I am looking for the pressure at which the lattice parameter a of AlIn5P6 (P-4m2) comes to 4.05 Å (within 0.01 Å), using PET-OMAD-S in UPET. My runs are restricted to 0, 1.5, 3 and 6 GPa.

I started at 0 GPa, which gives 4.11 Å. The value so far was too high. Since pressure usually shortens the lattice parameters, I moved to 1.5 GPa, on the side this points to, and obtained 4.08 Å. Drawing a straight line through the last two results, I estimate the target at roughly 3.0 GPa. I ran the closest available setting, 3 GPa, and got 4.05 Å. Since this is within the tolerance, no further runs were needed.